# The mean nearest-neighbour distance of VMoTe2Se2 (P3m1) as a function of biaxial strain in the (0001) plane

We determine the biaxial strain in the (0001) plane at which the mean nearest-neighbour distance of VMoTe2Se2 (P3m1) reaches 2.5641 Å, within 0.0005 Å, using LDA calculations in CP2K. Calculations are available only at 0, +0.5, +1 and +1.5 %.

The calculation at 0 %, the starting point, gives 2.5535 Å. It is known that stretching a crystal usually moves its atoms apart. As the result was too low, the search moved to +0.5 % and obtained 2.5568 Å. A straight line through the last two runs reaches the target at about +1.61 %. The nearest available setting, +1.5 %, gives 2.5643 Å. The result meets the target of 2.5641 Å within the tolerance, ending the search after three runs.